The question was which of 9 crystals that contain titanium came to a formation energy of −1.361 eV/atom, within 0.030 eV/atom. Candidates were calculated one after the other with PBE+D3(BJ) in VASP. Earlier calculations had given the mean nearest-neighbour distance for every candidate. These values are listed below.

| candidate | structure | mean nearest-neighbour distance (Å) |
|---|---|---|
| Zr2TiSe3S3 | R3 | 2.51 |
| Ti2SeS3 | P-3m1 | 2.43 |
| TiIN | Pmmn | 2.27 |
| Ti3AgSe6 | P-3m1 | 2.58 |
| Hf4TiS10 | C2/m | 2.50 |
| Ti4TeSe6S | P3m1 | 2.54 |
| Ti2CO2 | I-4m2 | 1.88 |
| TiNbW2Se8 | P3m1 | 2.55 |
| Ti3TaSe8 | P-3m1 | 2.55 |

Guide for the choice: in earlier results for crystals that contain titanium, those with a larger mean nearest-neighbour distance mostly also had a higher formation energy.

1. A first calculation on Ti3TaSe8 gave a formation energy of −1.040 eV/atom.
2. Since the value was too high, the next candidate needed a smaller mean nearest-neighbour distance. TiIN, at 2.27 Å, was run and gave −1.345 eV/atom.

The value fell within the tolerance, so the search ended with this crystal.